The question for NaLiMg2F6 (Amm2) is at which pressure its lattice parameter b reaches 2.88 Å, within 0.01 Å. We answer it with PET-OMat-S+D3(BJ) calculations in UPET 0.3.1. The available settings are 0, 2.5, 5 and 10 GPa, and any answer must come from this list.

At 2.5 GPa, the starting point, the result is 2.94 Å. Our current value was too high. Physics helps here: pressure usually shortens the lattice parameters. That fixes the side of the next setting, 10 GPa, and the run there gave 2.87 Å. The value is within the tolerance, and we stopped the search at this point, after two runs in total. Interpolated between the calculated points, the value 2.88 Å is reached at roughly 8.93 GPa.